This search looked for a crystal among 12 sheets that contain selenium with a minimum direct gap of 1.421 eV, within 0.030 eV. The minimum direct gap was computed one candidate at a time, with rev-vdW-DF2 in VASP.

For each candidate, the mean nearest-neighbour distance was known from earlier calculations. The values were as follows.

\begin{tabular}{lrr}
\hline
candidate & form & mean nearest-neighbour distance (Å) \\
\hline
WMoSe4 & 2 layers & 2.541 \\
Sc2Ge2Se5 & 2 layers & 2.720 \\
AgBiP2Se6 & single layer & 2.347 \\
Ge2Sb2Se5 & single layer & 2.807 \\
W2TeSe2S & single layer & 2.512 \\
Pb4TeSe2S & 2 layers & 2.839 \\
WMoSeS3 & single layer & 2.428 \\
MoSe2 & parallel, Se over a hollow & 2.538 \\
In6Se5S & 2 layers & 2.639 \\
Sb2Se3 & single layer & 2.729 \\
Hf4Se3S5 & single layer & 2.569 \\
BiSb3Te3Se3 & single layer & 2.907 \\
\hline
\end{tabular}

Earlier results for sheets that contain selenium showed that those with a larger mean nearest-neighbour distance mostly had a smaller minimum direct gap, and this was used to guide the choice of candidates. The first candidate was Hf4Se3S5, with a calculated minimum direct gap of 0.840 eV. Since the result was below the target, I moved to a smaller mean nearest-neighbour distance and took AgBiP2Se6 (2.347 Å). This gave 1.441 eV. This crystal was therefore the one sought, found after two runs.